# Matching a wanted band gap within crystals that contain rubidium: a computational search

Which of 13 crystals that contain rubidium has a band gap of 3.70 eV, within 0.30 eV? We calculate the band gap one candidate at a time with GLLB-SC in GPAW 26.7.0. The geometries used here come from earlier relaxations with PBE.

The table below gives the known mean atomic mass of every candidate.

| candidate | structure | mean atomic mass (u) |
|---|---|---|
| RbClO3 | R3m | 34 |
| RbF | rock salt | 52 |
| RbIO3 | R3m | 52 |
| Cs2RbYCl6 | Fm-3m | 65 |
| CsRbSc2Se4 | C2/m | 78 |
| Rb2SnBr6 | Fm-3m | 85 |
| CsRbLi4Cl6 | C2/m | 38 |
| Rb2TeCl6 | Fm-3m | 57 |
| RbAlSiO4 | P6_3 | 29 |
| RbAu3Se2 | P-3m1 | 139 |
| Rb2SnI6 | Fm-3m | 117 |
| RbTl5BrCl5 | Pmmm | 114 |
| CsRbPtCl6 | F-43m | 70 |

Earlier results for crystals that contain rubidium show that those with a higher mean atomic mass mostly have a smaller band gap, which guides our choice among them. RbIO3 comes first, and its band gap is 4.51 eV. The value is above the target. The next candidate should have a higher mean atomic mass. Rb2TeCl6 has 57 u, and it gives 4.16 eV. To bring the value down, the search moves to a higher mean atomic mass and takes Cs2RbYCl6 (65 u), which gives 9.12 eV. For Cs2RbYCl6, the value went the wrong way despite its mean atomic mass, which shows that other factors matter too. The search goes on. To bring the value down, the search moves to a higher mean atomic mass and takes Rb2SnI6 (117 u), which gives 0.80 eV. Since the value falls short, we try Rb2SnBr6, whose mean atomic mass is lower at 85 u. It gives 2.86 eV. Drawing a straight line through the latest two results gives a mean atomic mass of about 72 u. We calculate CsRbPtCl6 (70 u) and obtain 3.53 eV. This crystal is the one we were looking for, and the search ends here after six runs.